**Finding the thickness of a film with (010) faces that gives TiGe2 (Immm) a chosen work function**

At which thickness of a film with (010) faces does the work function of TiGe2 (Immm) reach 4.259 eV, within 0.020 eV? Calculations with PBEsol in Quantum ESPRESSO answer this. For this question the available settings are 3.5, 5.3, 7 and 8.8 Å. No other values can be computed.

A first run is made at 5.3 Å. It gives 4.348 eV. This lies above the target. To see which way the value moves, a second run is made at 8.8 Å, which gives 4.256 eV. Since this falls within the tolerance, the search is complete after two runs.